Finding the biaxial strain in the (111) plane that gives BaSnO3 (cubic perovskite) the required band gap

This search finds the biaxial strain in the (111) plane that brings the band gap of BaSnO3 (cubic perovskite) to 2.78 eV, with a tolerance of 0.02 eV. All runs were done with HSE06 in the unnamed plane-wave code. Keep in mind that the calculations are available at -3, -2, -1 and 0 % and at no other settings.

We start at 0 %. This gives 2.61 eV. Starting from an extreme setting, the first result was too low. Settings on that side are exhausted by definition, so we move inward to -2 %. The result there is 2.93 eV.

A linear estimate from the last two runs puts the target near -1.1 %. We run at -1 %, the closest available setting, and get 2.78 eV. That meets the target within the tolerance, which ends the search after three runs.